We want the biaxial strain in the (001) plane at which SnGeSiC (Cm) has a density of 5.368 g/cm³, to within 0.020 g/cm³. The runs below use PET-MAD-S 1.6 in UPET. Only the settings -3, -1.5, 0, +1.5 and +3 % can be used here, so any value in between has to be judged from these runs.

A first calculation at 0 % returns 5.257 g/cm³. The current value is too low, and stretching a crystal usually lowers its density. This points to -3 % as the next setting. The run gives 5.461 g/cm³. From a linear estimate through the last two points, the target should be reached at roughly -1.6 %. Running at the nearest setting, -1.5 %, gives 5.358 g/cm³. That meets the target within the tolerance, which ends the search after three runs.

For reference, every run is collected in the following table in the order it was carried out.

| strain (%) | density (g/cm³) |
|---|---|
| 0 | 5.257 |
| -3 | 5.461 |
| -1.5 | 5.358 |